The aim is to find the biaxial strain in the (001) plane at which the mean nearest-neighbour distance of CuAuBi2S4 (Pm) comes to 2.4990 Å, within 0.0010 Å, using MACE-MPA-0 calculations in MACE. Calculations can be carried out only at the following settings: -1.5, -0.75, 0, +0.75 and +1.5 %.

At 0 %, the first run gives 2.4911 Å.

Because stretching a crystal usually moves its atoms apart, a value that is too low indicates which side to search next. The choice is +0.75 %, giving 2.4990 Å.

The search is complete, since this value is within the tolerance.